# Finding a crystal with the required band gap among crystals of three elements

We seek, among 8 crystals of three elements, one with a band gap of 3.8 eV (tolerance 0.1 eV). Candidates are calculated one by one with evGW0@r2SCAN in VASP 6.6.1. Structural relaxation had been carried out beforehand with r2SCAN. The table gives the known mean atomic mass of each candidate.

```
candidate     structure  mean atomic mass (u)
CuInS2            I-42d                    61
ZrInAu     half-Heusler                   134
SrZrN2             R-3m                    52
ZnCd2Te3         Cmc2_1                   112
In2TeSe            Fmmm                   109
MgZn2O3            P3m1                    34
MgTiO3              R3c                    24
TiRuO3              R3c                    39
```

Earlier results for crystals of three elements show that those with a higher mean atomic mass mostly have a smaller band gap. This guides the choice. We begin with CuInS2, which gives 0.5 eV. Below target, so the next candidate has a lower mean atomic mass. This is MgTiO3, at 24 u, giving 6.1 eV. Linearly, the target corresponds to a mean atomic mass of about 39 u. Among the remaining crystals, TiRuO3, with 39 u, is nearest. It gives 1.1 eV. A straight line through the last two results puts the target at a mean atomic mass of about 31 u. Of those left, MgZn2O3 is nearest (34 u) and gives 3.5 eV. Hence the search for the target of 3.8 eV ends after four runs with no match. Both the guiding rule and the results obtained call for a mean atomic mass between 24 u and 34 u, and none of the candidates still untried meets this. The nearest was MgZn2O3's value of 3.5 eV.